The question addressed here is which of 11 crystals of space group R-3 has a Debye temperature of 149.39 K, within 20.00 K. The Debye temperature is calculated with PET-MAD-S 1.6 in UPET, one candidate at a time. The table below gives, for each candidate, the volume per atom from earlier calculations.

| candidate | volume per atom (Å³) |
|---|---|
| HfCu2WO6 | 11.113 |
| PdSnH6 | 11.442 |
| MgSnO3 | 11.296 |
| LiBiBr6 | 30.008 |
| Li6MoO6 | 9.681 |
| LiBiF6 | 13.173 |
| Al6Ag | 16.041 |
| LiBiCl6 | 25.364 |
| Cu2WSnO6 | 10.947 |
| Zr3CN | 14.940 |
| Li2MoGeSe6 | 20.222 |

In earlier results for crystals of space group R-3, the volume per atom and the Debye temperature mostly move in opposite directions: a larger volume per atom goes with a lower Debye temperature. This is used to select candidates.

For Li6MoO6, the first candidate, the calculated Debye temperature is 634.04 K. The result lies above the target. Moving to a larger volume per atom, the next candidate is LiBiBr6, at 30.008 Å³, and it gives 93.19 K. Since the value is too low, a candidate with a smaller volume per atom follows, namely LiBiCl6 with 25.364 Å³. The calculation gives 191.86 K. After three runs, no crystal satisfying the criterion has been found. The results obtained and the rule that directed the search indicate a volume per atom in the range from 25.364 Å³ to 30.008 Å³ for the wanted crystal. No candidate that has not yet been tried lies in this range. The nearest value recorded is 191.86 K, for LiBiCl6.